## Search over the pressure for a desired band gap of Pb6SeS5 (C2/m)

This search looks for the pressure that brings the band gap of Pb6SeS5 (C2/m) to 0.333 eV, with a tolerance of 0.010 eV, using PBE calculations run in Quantum ESPRESSO 7.5. Structural relaxation had been done separately, with r2SCAN, prior to the calculations reported here. The available settings for this search are 0, 1, 2 and 4 GPa, so the answer has to be taken from these alone.

A first calculation at 0 GPa gives a value of 0.422 eV. With the first run at the extreme setting and its value too high, there is no room to move outward. The search proceeds with 2 GPa and obtains 0.306 eV.

The values at 0 GPa and 2 GPa lie on opposite sides of the target, so 1 GPa is chosen next. The result is 0.362 eV. No setting among those available is within the tolerance. The results for the neighbouring settings 1 GPa and 2 GPa enclose the target of 0.333 eV, and the nearer one is 2 GPa with 0.306 eV. If the result varies linearly between them, the target corresponds to about 1.5 GPa.